The pressure is varied until the lattice parameter c of SbTe3 (R3m), calculated with PBEsol in VASP 6.6.1, lies within 0.05 Å of 24.99 Å. Calculations are available only at 0, 2, 4 and 8 GPa.

The first run, at 0 GPa, gives 24.59 Å. Too low at the end of the range: the first run leaves only one side to search. Running 2 GPa next gives 24.73 Å.

Through the last two results, a straight line meets the target at about 5.7 GPa, so the next run is at 4 GPa. It gives 25.01 Å. That is close enough to 24.99 Å. The search needed three runs in all.